The task is to find the biaxial strain in the (100) plane at which K2Zn6O7 (P4_2/mnm) has an in-plane stress of 1.8 GPa, within 0.2 GPa. The runs use r2SCAN in VASP 6.6.1. Only the following settings are available: -1.5, -0.75, +0.75 and +1.5 %.

First run: +0.75 %, giving 0.8 GPa. Because more stretching needs more tensile stress and the current value is too low, the next setting to try is +1.5 %. This yields 1.9 GPa. The tolerance is met. The search stops here.